The question for this entry: at which pressure does the density of Te (Pm-3m) reach 6.783 g/cm³, within 0.020 g/cm³? We answer it with PBEsol calculations in CP2K. Only 0, 1.5, 3 and 4.5 GPa are available as settings for a run.

A first calculation at 0 GPa yields 6.625 g/cm³. The value so far is too low. Since pressure raises the density, the next setting to try is 3 GPa, which gives 6.942 g/cm³. Drawing a straight line through the last two points puts the target near 1.5 GPa. So we go to 1.5 GPa, which gives 6.790 g/cm³. The result lies within the tolerance, and we stop the search at this point.

All runs from the steps above are gathered here in order of execution.

| pressure (GPa) | density (g/cm³) |
|---|---|
| 0 | 6.625 |
| 3 | 6.942 |
| 1.5 | 6.790 |